# Selecting a crystal from crystals that contain aluminium by its minimum direct gap

The aim of this numerical experiment is to find, among 9 crystals that contain aluminium, one whose minimum direct gap is 2.33 eV within 0.08 eV. The minimum direct gap is calculated with PBE0 in PySCF, one candidate at a time. As a preliminary step, the crystal structures had been relaxed with PBE+D3(BJ), and these structures were then used unchanged.

Already available for every candidate is the mean atomic mass, listed in the following table.

```
candidate,structure,mean atomic mass (u)
LiAlCl4,P-4m2,29.3
Al2Se2BrCl,Pmm2,54.5
Al4Se3S,P3m1,47.1
LiAlI4,P-4m2,90.3
AlB3N4,P-6m2,14.4
LiAlBr4,P-4m2,58.9
AlBN2,P-6m2,16.5
AlCl3,C2/m,33.3
Al4TeSe2S,P3m1,53.2
```

For crystals that contain aluminium, earlier results indicate that a higher mean atomic mass mostly comes with a smaller minimum direct gap, so the next candidate is picked accordingly.

For LiAlCl4, with which the search opens, the result is 3.72 eV.

Because the last result is too high, we move to Al4Se3S, whose mean atomic mass of 47.1 u is higher. The calculation yields 3.80 eV.

For Al4Se3S the result departs from the target instead of approaching it, so the mean atomic mass cannot be all that matters. The search goes on from here. To bring the value down toward the target, a crystal with a higher mean atomic mass is chosen next: Al2Se2BrCl, at 54.5 u, which gives 2.98 eV.

The straight line through the last two results hits the target near 60.4 u in mean atomic mass. Of the crystals left, LiAlBr4 is nearest, with 58.9 u. It comes out at 2.33 eV.

This lies within the tolerance around the target of 2.33 eV, so this crystal is the one sought, found after four runs.